Screening crystals that contain carbon for a wanted elastic constant C11

We have 10 crystals that contain carbon and want the one whose elastic constant C11 is 537 GPa, within 20 GPa. Each candidate gets its own PET-MAD-S 1.6 calculation in UPET, one after another. Earlier calculations provide the formation energy for all of the candidates, collected in this table:

```
candidate	structure	formation energy (eV/atom)
Mg3GaC	Pm-3m	0.09
TiNb3WC5	R3m	-0.60
Ta2W3CN4	I4/mmm	-0.38
TiNbSiC	R3m	-0.70
Zr3Hf4C3N4	I4mm	-1.63
Ti3TaC4	Pm-3m	-1.02
TiNbC2	P4/mmm	-0.90
TiMo3CN3	P3m1	-0.74
Si5Sn3C6	R3m	0.78
Si5Ge2C3	I-4m2	0.18
```

Earlier results for crystals that contain carbon show that a higher formation energy mostly goes with a lower elastic constant C11, and we use that to pick the next candidate.

Beginning with TiNbC2, we get an elastic constant C11 of 481 GPa. We're below the target, so we pick Ti3TaC4, whose formation energy of -1.02 eV/atom is lower. That gives 539 GPa. With that result, close to 537 GPa, this crystal is the one the search was looking for.